Calculations with PET-MAD-S 1.6 in UPET 0.3.1 are used to find, among 11 crystals that contain lithium, one with a maximum zone-centre phonon frequency without LO shift of 275 cm⁻¹ within 10 cm⁻¹. Each calculation treats a single candidate.

Earlier calculations provide the volume per atom for all candidates. These values are collected below.

<table>
<tr><th>candidate</th><th>volume per atom (Å³)</th></tr>
<tr><td>Na2LiSb3S6 (P2/m)</td><td>20.9</td></tr>
<tr><td>CsLi2Cl3 (Cmcm)</td><td>27.0</td></tr>
<tr><td>BaLiGaF6 (P312)</td><td>14.5</td></tr>
<tr><td>Li3Zn2Bi2 (C2/m)</td><td>20.3</td></tr>
<tr><td>Li2GeN2 (I4/mmm)</td><td>14.6</td></tr>
<tr><td>Li2WGeSe6 (R3)</td><td>22.1</td></tr>
<tr><td>Li4AgBr5 (R-3m)</td><td>21.3</td></tr>
<tr><td>LiAl3 (Cu3Au type)</td><td>16.0</td></tr>
<tr><td>Li3AuF4 (I4/mmm)</td><td>11.5</td></tr>
<tr><td>LiZrPb2 (P4/nmm)</td><td>22.7</td></tr>
<tr><td>LiAuTe (P6_3/mmc)</td><td>24.0</td></tr>
</table>

For crystals that contain lithium, previous calculations indicate that the maximum zone-centre phonon frequency without LO shift is mostly lower where the volume per atom is larger. The candidates are selected on this basis.

The first candidate is LiAuTe, whose maximum zone-centre phonon frequency without LO shift comes out as 201 cm⁻¹.

Too low a result calls for a smaller volume per atom. The candidate Li2WGeSe6, at 22.1 Å³, gives 277 cm⁻¹.

With 277 cm⁻¹, Li2WGeSe6 satisfies the target, and the search is complete after two runs.